Among 12 films that contain selenium, we seek one whose ionisation energy is 4.4 eV, to within 0.1 eV. Each candidate is calculated in turn with PBEsol, using the unnamed code.

For each candidate, the band gap has already been calculated. The table gives these values.

| candidate | crystal structure | film | band gap (eV) |
|---|---|---|---|
| ZnCdSe2(11-20) | P3m1 | 8.2 Å | 1.8 |
| ZnSnTeSe(11-20) | R3m | 4.1 Å | 1.5 |
| SnPb2Se3(100) | Immm | 4.3 Å | 1.4 |
| Mg2Cd2HgTeSe4(100) | C2 | 4.8 Å | 1.3 |
| Pb2SeS(110) | P4mm | 9.2 Å | 0.7 |
| BaSe(110) | rock salt | 13.9 Å | 1.6 |
| Mg4Se3S(11-20) | P-6m2 | 6.7 Å | 2.3 |
| ZnHg3Te2Se2(010) | Cm | 8.7 Å | 0.8 |
| Cs2Pt3Se2S2(110) | Fmm2 | 5.6 Å | 0.3 |
| ZnSe(11-20) | R3m | 8.0 Å | 2.0 |
| Zn2CdHg3Se3S3(10-10) | P31m | 6.2 Å | 1.7 |
| ThSeO(100) | P4/nmm | 4.0 Å | 2.8 |

Since earlier results for films that contain selenium show that a larger band gap mostly accompanies a higher ionisation energy, we let the band gap guide the choice.

Starting with SnPb2Se3(100), we obtain 4.8 eV. As the result is too high, we proceed to Mg2Cd2HgTeSe4(100), whose band gap of 1.3 eV is smaller. The calculation gives 5.7 eV. Contrary to the guide, the value for Mg2Cd2HgTeSe4(100) departs from the target. The band gap does not account for everything, and the search is continued. Since the value is too high, the next candidate should have a smaller band gap. We choose Cs2Pt3Se2S2(110) (0.3 eV), which gives 3.5 eV. A straight line through the last two results puts the target at a band gap of about 0.7 eV. Of the remaining candidates, Pb2SeS(110) comes nearest (0.7 eV), and it gives 4.5 eV. The result matches the target of 4.4 eV within the tolerance, so this is the crystal we were looking for.